**Finding the pressure at which Pd (fcc) reaches a target density**

For Pd (fcc), we look for the pressure that gives a density of 11.404 g/cm³ within 0.020 g/cm³. Each run is a calculation with GFN1-xTB in tblite 0.8.0. Only the settings 0, 1.5, 3 and 6 GPa can be used in the calculations.

At 0 GPa, the calculation yields 11.174 g/cm³. Because the current value is too low and pressure raises the density, the setting is moved accordingly. The run at 3 GPa gives 11.391 g/cm³. Since this is within the tolerance, the search is complete.